Exercise: matching a density of states near the Fermi level within a set of crystals that contain niobium

Using VASP and PBEsol+SOC, the density of states near the Fermi level of 11 crystals that contain niobium is calculated candidate by candidate until one reaches 0.784 states/eV per atom within 0.030 states/eV per atom. All geometries come from an earlier relaxation with PBEsol.

The table gives the known mean atomic mass of the candidates.

| candidate | mean atomic mass (u) |
|---|---|
| BaNbO3 (cubic perovskite) | 55.65 |
| Ta2Nb (CdI2 type) | 151.60 |
| TaNbRu2 (P4/mmm) | 119.00 |
| NbMo (CsCl type) | 94.43 |
| Nb2MoCN2 (P-6m2) | 53.63 |
| ZrNbSi2 (R-3m) | 60.08 |
| NbMo2 (CdI2 type) | 94.94 |
| Nb2VCN2 (P-6m2) | 46.13 |
| NbO2 (P4_2/mnm) | 41.63 |
| TaNbN2 (P-6m2) | 75.47 |
| Nb2WCN2 (P-6m2) | 68.28 |

Here we rely on earlier results for crystals that contain niobium, in which a higher mean atomic mass mostly goes together with a higher density of states near the Fermi level.

We begin with BaNbO3 and obtain 0.242 states/eV per atom. To bring the value up, the next candidate has a higher mean atomic mass: TaNbRu2 (119.00 u). It returns 0.871 states/eV per atom. To bring the value down, NbMo2 is calculated (mean atomic mass 94.94 u, lower): 0.856 states/eV per atom. Too high, then. Next is NbMo, whose mean atomic mass of 94.43 u is lower, and it yields 0.559 states/eV per atom. Taken together, the results so far and the rule that guided the search place the wanted crystal at a mean atomic mass between 94.43 u and 94.94 u. None of the untried candidates falls in that interval, so the search ends here without a match. The closest result was that of NbMo2, at 0.856 states/eV per atom.